The aim was to find the pressure for which the mean nearest-neighbour distance of SrRuO3 (cubic perovskite) equals 2.08 Å within 0.01 Å. All runs used PBEsol in Quantum ESPRESSO 7.5. Calculations are available only at the following settings: 0, 2.5, 5 and 10 GPa.

An initial calculation at 5 GPa yields 2.10 Å. Because pressure usually brings the atoms closer together, a value that is too high indicates on which side the target lies. The next run was therefore made at 10 GPa and yielded 2.08 Å. This agrees with the target of 2.08 Å within the tolerance, and the search ends after two runs.